CaPd2As2 (I4/mmm): density of states near the Fermi level as controlled by biaxial strain in the (001) plane

Using r2SCAN in VASP 6.6.1, the biaxial strain in the (001) plane was adjusted from run to run to bring the density of states near the Fermi level of CaPd2As2 (I4/mmm) to 0.41 states/eV per atom, within 0.01 states/eV per atom. The available settings are limited to -4.5, -3, -1.5 and 0 %.

A first calculation at 0 % returns 0.37 states/eV per atom. An undershoot at the very first run, which used the outermost setting, leaves a single direction open. Moving one step in that direction, to −3 %, gives 0.41 states/eV per atom. The value is accepted, being within the tolerance, and the search ends.